Finding a target mean nearest-neighbour distance for Al2GaP2N (P3m1) by varying the pressure

We want to find the pressure at which Al2GaP2N (P3m1) has a mean nearest-neighbour distance of 2.1275 Å, allowing 0.0010 Å either way. Each run is a calculation with PBE in VASP 6.6.1. Runs are available at 0, 1.5, 3 and 4.5 GPa and at no other settings.

A first calculation at 1.5 GPa yields 2.1445 Å. It helps to recall that pressure usually brings the atoms closer together. With the value too high, this points us toward 3 GPa, which gives 2.1354 Å. Drawing a straight line through the last two results, we expect the target near 4.3 GPa. We run at 4.5 GPa, the closest setting we can use, and get 2.1269 Å. We are now close enough to the target of 2.1275 Å, and the search is complete after three runs.